The aim is to find the biaxial strain in the (001) plane that brings the band gap of La3YO6 (Pm) to 3.67 eV, to within 0.01 eV. Each run is a calculation with LDA in Quantum ESPRESSO 7.5. Before these calculations, the structures were relaxed with a different method, r2SCAN. Calculations are available only at -1.5, -1, -0.5 and 0 %.

A first run at 0 % yields 3.72 eV. The search began at the end of the range of settings, where the result came out too high. This leaves settings on one side only. With -0.5 % the calculation gives 3.70 eV. Going further in the same direction, the next run is at -1 %, which gives 3.67 eV. The target is reached within the tolerance, and the search finishes here.